### Share of Li replaced by Na needed to reach a target density in Li2Se (antifluorite)

At which share of Li replaced by Na does the density of Li2Se (antifluorite) reach 2.79 g/cm³, within 0.01 g/cm³? This is answered here by calculations with PET-OMat-S in UPET. Calculations are available only at the following settings: 0, 12.5, 50, 87.5 and 100 %.

At 50 %, the starting point, the result is 2.65 g/cm³. The value is below the target. One run alone does not show the direction, so we try 100 % next and obtain 2.58 g/cm³. That moved away from the target. We therefore turn to the other side and try 12.5 %, obtaining 2.79 g/cm³. That result is close enough to the target of 2.79 g/cm³, and no further runs are needed.